Solution: choosing among crystals that contain bismuth by refractive index

Out of 9 crystals that contain bismuth, we want the one with a refractive index of 1.59, within 0.04. Calculations use PBEsol in Quantum ESPRESSO and treat one candidate at a time. Previous calculations have already given the minimum direct gap of all candidates, summarised below.

```
candidate	minimum direct gap (eV)
NaBiS2 (R-3m)	1.55
NbRuBi (half-Heusler)	1.48
BiCN2F (Cmcm)	1.51
BiSbO4 (Cmmm)	1.86
TlBiCl4 (Cmmm)	1.56
PbBiClO2 (Cmcm)	1.95
LiBiF6 (R-3)	2.84
BiSbO4 (C2/c)	2.75
Cs2AgBiBr6 (Fm-3m)	2.22
```

For crystals that contain bismuth, earlier results suggest a simple rule: a larger minimum direct gap usually means a lower refractive index. We let this rule steer the search. We start with NbRuBi and obtain 5.00. That is too high, so the next candidate has a larger minimum direct gap: LiBiF6, with 2.84 eV. It gives 1.57. We have found the crystal we were looking for, after two runs.